# The work function of films with (0001) faces and how to select by it

Which of 12 films with (0001) faces has a work function of 4.8 eV, to within 0.1 eV? We calculate the work function for one candidate at a time, using PBEsol in Quantum ESPRESSO.

For each candidate, the mean nearest-neighbour distance has been calculated before, and we gather these values in the table below.

| candidate | crystal structure | film | mean nearest-neighbour distance (Å) |
|---|---|---|---|
| Cu9Au2Pt(0001) | P-3m1 | 6.4 Å | 2.567 |
| VSi2(0001) | – | 10 Å, V at the surface | 2.467 |
| YZr(0001) | – | 11 Å, Zr at the surface | 3.184 |
| LaY(0001) | – | 12 Å, Y at the surface | 3.425 |
| InCu3O2(0001) | R-3m | 9.8 Å | 1.917 |
| Nb3Te4(0001) | P6_3/m | 3.6 Å | 2.715 |
| TaNb2Ru9(0001) | P-3m1 | 13.3 Å | 2.641 |
| In2Pt3(0001) | P6_3/mmc | 6.9 Å | 2.700 |
| Ti3Pb(0001) | P6_3/mmc | 4.7 Å | 2.740 |
| IrRu2(0001) | CdI2 type | 19.7 Å | 2.638 |
| MnFe2Ni9(0001) | P-3m1 | 18.2 Å | 2.449 |
| TaSi2(0001) | P6_222 | 6.6 Å | 2.586 |

For films with (0001) faces, earlier results indicate that mean nearest-neighbour distance and work function mostly run against each other. A larger mean nearest-neighbour distance tends to mean a smaller value of work function, and we let this steer the search.

First we calculate Cu9Au2Pt(0001) and obtain a work function of 5.1 eV.

We are above the target and therefore move to a larger mean nearest-neighbour distance. For Ti3Pb(0001), at 2.740 Å, we find 4.2 eV.

A straight line through the last two results puts the target at a mean nearest-neighbour distance of about 2.625 Å. Of the candidates left, IrRu2(0001) comes nearest with 2.638 Å, and it gives 5.3 eV.

From a linear estimate through the last two results, the target should lie at a mean nearest-neighbour distance near 2.684 Å. Of the candidates still open, In2Pt3(0001) at 2.700 Å is nearest. It gives 4.8 eV.

We have therefore found the crystal we were looking for, after four runs in total.